Finding the share of In replaced by Sc that gives AlGaIn2O6 (R3) a chosen volume per atom

The question here is at which share of In replaced by Sc the volume per atom of AlGaIn2O6 (R3) reaches 10.910 Å³, within 0.020 Å³. We answer it with calculations using PBE in VASP. Keep in mind that runs exist for 0, 25, 50, 75 and 100 % only.

A first calculation at 0 % yields 11.039 Å³. The first run was made at an extreme setting, and the result was above the target. Only one side of the range is left to try. With 25 % the value is 10.918 Å³. The result lies within the tolerance, and no further runs are needed.